Finding a match in volume per atom among crystals that contain strontium

The question is which of 12 crystals that contain strontium has a volume per atom of 11.72 Å³, within 0.30 Å³. I calculated the volume per atom with SevenNet-l3i5 in SevenNet, one candidate at a time.

Known mean atomic mass for all candidates:

```
candidate	structure	mean atomic mass (u)
Sr2ZrHfO6	C2/m	54
Ba3SrNb2Al2O12	I4mm	47
Sr2TaBiO6	R-3	66
Sr2FeH6	Fm-3m	26
SrCaHfTiO6	F-43m	45
SrCa3	Cu3Au type	52
Sr2ZrMnO6	P4/mmm	42
SrHfTi2O6	P4/mmm	46
Sr2HfPbO6	Fm-3m	66
SrCoNiAs2	I-4m2	71
SrHF	P4/nmm	36
Sr3LiRuO6	R-3c	42
```

Looking at earlier results for crystals that contain strontium, those with a higher mean atomic mass tend to have a larger volume per atom. I used that to pick candidates.

The first calculation is for SrCaHfTiO6. It gives 12.97 Å³. That's above the target. Next is Sr2ZrMnO6, whose mean atomic mass is lower at 42 u, and it gives 13.43 Å³. Sr2ZrMnO6 went in the opposite direction to what the mean atomic mass suggested, so the mean atomic mass is only a rough guide. Since the result is above the target, I picked a crystal with a lower mean atomic mass, SrHF with 36 u, and got 16.43 Å³. SrHF went in the opposite direction to what the mean atomic mass suggested, so the mean atomic mass is only a rough guide. Since the result is above the target, I picked a crystal with a lower mean atomic mass, Sr2FeH6 with 26 u, and got 11.50 Å³. This crystal fits 11.72 Å³, which means the search is over after four runs.